Among 10 crystals of space group R3m that contain sulfur, we look for one with a band gap of 2.6 eV, to within 0.1 eV. Candidates are calculated one after another with LAK in VASP. Before these calculations, the structures were relaxed with PBE.

The table below gives the known mean atomic mass of each candidate.

```
candidate   mean atomic mass (u)
Zn4Te2SeS                     78
Cd4Te2SeS                    102
MgZn3HgS5                     58
Pb4TeSe2S                    143
Mg2Zn5CdS8                    47
Zn3Cd5SeS7                    66
ZnCdSeS                       72
Mg4Te2SeS                     58
Cd5Hg3SeS7                    92
Hg4Te2SeS                    146
```

Earlier results for crystals of space group R3m that contain sulfur show that those with a higher mean atomic mass mostly have a smaller band gap. This guides the choice of the next candidate.

Cd4Te2SeS is calculated first and gives 0.6 eV.

To raise the result, Mg2Zn5CdS8 is taken next, with a lower mean atomic mass of 47 u. It gives 2.6 eV.

The result is within the tolerance, so this is the crystal that was looked for.